### Searching crystals that contain tin for a crystal with the wanted maximum zone-centre phonon frequency without LO shift

The question is which of 9 crystals that contain tin has a maximum zone-centre phonon frequency without LO shift of 341 cm⁻¹, within 20 cm⁻¹. I calculate the maximum zone-centre phonon frequency without LO shift with SevenNet-0 in SevenNet, one candidate at a time.

I start from the known mean atomic mass of the candidates, listed here.

```
candidate	mean atomic mass (u)
Ti5SnP6 (C2/m)	45.3
Si3Ge4Sn (P-43m)	61.7
GeSnCO (P3m1)	54.8
SrMoSnO6 (P312)	44.3
Al2Cu2Au3Sn2 (P3m1)	112.2
Cd2GeSnO6 (R3)	51.2
Y2CoSn8 (P4/mmm)	107.9
Mg2Ni2Sn (P4/mbm)	56.9
CaNbSnPbO6 (F-43m)	55.5
```

Earlier results for crystals that contain tin show that those with a higher mean atomic mass mostly have a lower maximum zone-centre phonon frequency without LO shift, and I use that to guide the choice. Cd2GeSnO6 goes first, at 596 cm⁻¹. Since the result lies above the target, I pick Si3Ge4Sn, whose mean atomic mass is higher at 61.7 u. It gives 331 cm⁻¹. This meets the target 341 cm⁻¹ within the tolerance, and the search ends with this crystal.